The question addressed here is at which biaxial strain in the (010) plane the density of Si4Ge7Sn (Cm) reaches 4.32 g/cm³, within 0.01 g/cm³, and calculations with tblite 0.8.0 at the GFN1-xTB level are used to answer it. Only the settings -2.25, -1.5, -0.75 and 0 % are accessible to the calculations, which restricts the comparison to these points.

The first run, at 0 %, gives 4.25 g/cm³. The result so far was too low, and since stretching a crystal usually lowers its density, the next run used -0.75 %, which gave 4.28 g/cm³. Linear estimation from the two most recent results places the target near -1.75 %. The closest setting on offer is -1.5 %, where the result is 4.32 g/cm³. As this result falls within the tolerance around the target of 4.32 g/cm³, the search stopped at this point.